At which biaxial strain in the (0001) plane does SiC (wurtzite) have an in-plane stress of -5.96 GPa, within 0.60 GPa? To be answered by PBEsol calculations in VASP 6.6.1. Runs are available only at -1, -0.5, +0.5 and +1 %.

Start at -0.5 %. Result: -3.08 GPa.

Value so far is too high. Since more stretching needs more tensile stress, the next setting is -1 %, which gives -6.28 GPa.

The result is close enough to -5.96 GPa. Search ends.